Candidates from a set of 13 films with (110) faces that contain chlorine are calculated one at a time with PBE in VASP 6.6.1, until one shows an electron affinity of 2.34 eV within 0.10 eV.

For each candidate, the band gap is known from earlier calculations and appears in the table below.

| candidate | crystal structure | film | band gap (eV) |
|---|---|---|---|
| KNaCl2(110) | – | 9 Å, Na at the surface | 4.0 |
| Rb2BrCl(110) | P4/mmm | 5.8 Å | 3.9 |
| BaSrCl2F2(110) | Imma | 4.3 Å | 5.5 |
| CsRbPtCl6(110) | F-43m | 11.0 Å | 1.9 |
| BaPbCl4(110) | – | 10 Å, Pb at the surface | 3.6 |
| AgCl(110) | rock salt | 11.9 Å | 1.1 |
| RbNaICl(110) | P4mm | 12.9 Å | 3.9 |
| RbKCl2(110) | P4/mmm | 13.1 Å | 4.7 |
| Cs2PtBr4Cl2(110) | – | 8 Å, Cl at the surface | 1.8 |
| Rb2KCl3(110) | – | 8 Å, Rb at the surface | 4.1 |
| BaCaCl4(110) | – | 10 Å, Ca at the surface | 4.4 |
| CsTlICl(110) | P4mm | 3.5 Å | 2.9 |
| NaLiCl2(110) | – | 8 Å, Li at the surface | 4.5 |

For films with (110) faces that contain chlorine, earlier results link a larger band gap to a smaller electron affinity in most cases, which directs the search.

1. The search begins with BaSrCl2F2(110), which yields 1.96 eV.
2. Being below the target, this points to a crystal with a smaller band gap, and NaLiCl2(110), at 4.5 eV, yields 2.35 eV.

The result identifies this crystal as the one sought.